**Finding one of the crystals that contain cadmium with the wanted effective hole mass**

We set out to find which of 13 crystals that contain cadmium has an effective hole mass of 1.2 mₑ, within 0.1 mₑ, calculating the effective hole mass with PBE in the unnamed plane-wave code for one candidate at a time.

As a starting point, the band gap of each candidate, obtained in earlier calculations, is given in the table below.

```
candidate      structure  band gap (eV)
Cd5Se2S3              Cm           0.74
ZnCdSe2            P-4m2           0.70
HfCd2O4             Pbam           1.37
MgCdSn2O6             R3           1.64
Cd3TeSeS              Cm           0.46
CsLiCdF4          P4/mmm           3.18
Zn3Cd3Se2S4         P3m1           1.07
ZnCdSiS4            Imma           0.57
CdSnPb4Te6         P-3m1           0.55
Zn4Cd4TeSe3S4         Pm           0.42
Li2CdSiS4            I-4           3.12
Cd5SeS4              R3m           0.68
Cd5TeSe4           I-4m2           0.37
```

Since earlier work on crystals that contain cadmium found that a larger band gap usually accompanies a larger effective hole mass, the candidates were chosen with this in mind.

The first candidate was Cd5Se2S3, whose effective hole mass came out as 0.2 mₑ. As that fell short of the target, MgCdSn2O6 followed, a crystal with a larger band gap (1.64 eV), and it gave 2.4 mₑ. Drawing a straight line through the two most recent results points to a band gap of roughly 1.15 eV. Among the candidates left, Zn3Cd3Se2S4 lies closest, at 1.07 eV, and its calculation returned 0.3 mₑ. Following a straight line through the previous two results, we looked for a band gap near 1.31 eV. The best match left was HfCd2O4, with 1.37 eV, and it gave 1.1 mₑ. That matches the target of 1.2 mₑ, and the search was complete.